Which of 10 films that contain antimony has a minimum direct gap of 0.9 eV, within 0.1 eV? The minimum direct gap is calculated with LDA in CP2K 2026.2, one candidate at a time.

The table lists the mean nearest-neighbour distance for each candidate, taken from earlier calculations.

```
candidate	crystal structure	film	mean nearest-neighbour distance (Å)
Al2InSbAs2(100)	Imm2	8.4 Å	2.49
GaSb(110)	zinc blende	17.3 Å	2.61
GaInSb2(11-20)	P3m1	4.5 Å	2.62
NaSbO2(001)	C2/c	8.7 Å	2.05
HgGeSb2(11-20)	R3m	4.5 Å	2.59
AlGaSbAs(11-20)	P3m1	6.2 Å	2.47
AlGaSbP(11-20)	R3m	4.1 Å	2.36
GaInSbN(11-20)	R3m	3.9 Å	2.08
In2SbAs(110)	I-42d	6.7 Å	2.66
Al5SbAs2P2(010)	Imm2	4.0 Å	2.35
```

For films that contain antimony, earlier results show that the minimum direct gap is mostly smaller when the mean nearest-neighbour distance is larger, so the next candidate is chosen with that in mind.

GaInSbN(11-20) comes first. Its minimum direct gap is 1.6 eV.

That lies above the target. Choosing a larger mean nearest-neighbour distance leads to AlGaSbP(11-20), at 2.36 Å, which gives 1.8 eV.

Contrary to the rule of thumb, AlGaSbP(11-20) lands further from the target. Mean nearest-neighbour distance alone does not decide the outcome, and the search continues. Since the value is too high, In2SbAs(110) follows, with its larger mean nearest-neighbour distance of 2.66 Å. The result is 0.5 eV.

The last two results, joined by a straight line, suggest a mean nearest-neighbour distance of about 2.57 Å. Among the remaining crystals, HgGeSb2(11-20) at 2.59 Å is closest. It gives 0.6 eV.

Too low, so the search moves to a smaller mean nearest-neighbour distance. AlGaSbAs(11-20), at 2.47 Å, gives 0.9 eV.

This crystal is the one that was looked for, so the search ends here.